Using PBE in Quantum ESPRESSO 7.5, we vary the biaxial strain in the (0001) plane for TaVC2 (R-3m) until its mean nearest-neighbour distance comes to 2.1545 Å, within 0.0009 Å. The set of possible settings is limited to -0.5, 0, +0.5 and +1 %.

The search begins with a run at 0 %, which gives 2.1488 Å.

The current result is too low. We know that stretching a crystal usually moves its atoms apart, so we move to +0.5 %, and the value there is 2.1545 Å.

That is within the tolerance, which ends the search after two runs.